In this exercise we ask at which biaxial strain in the (100) plane the strain normal to the plane of InB2N3 (Cmc2_1) reaches 0.601 %, within 0.060 %. We answer it with PBEsol calculations in Quantum ESPRESSO 7.5. The available settings are limited to -1.5, -0.75, +0.75 and +1.5 %.

As a starting point we take +0.75 %, which gives −0.265 %.

So far the result is too low. Here it helps that a crystal that is stretched in a plane usually gets thinner across it. Following that, we move to −0.75 %, which gives 0.311 %.

The last two runs define a straight line that meets the target at around −1.51 %. At −1.5 %, the closest setting, we get 0.637 %.

We are within the tolerance now, and the search stops.